Finding the pressure at which HgO (rock salt) reaches a set lattice parameter a

Problem: at which pressure does the lattice parameter a of HgO (rock salt) reach 4.752 Å, within 0.008 Å? Calculations with PBEsol in SIESTA answer this. At settings other than 0, 4, 8, 12 and 16 GPa, no runs are possible.

A first calculation at 0 GPa yields 4.835 Å. So far the result is too high, and pressure usually shortens the lattice parameters. This points to 4 GPa as the next setting. It gives 4.791 Å. From the last two runs, a linear estimate gives about 7.5 GPa. Of the settings available, 8 GPa is nearest: 4.751 Å. That result is close enough to the target of 4.752 Å, and the search stops after three runs.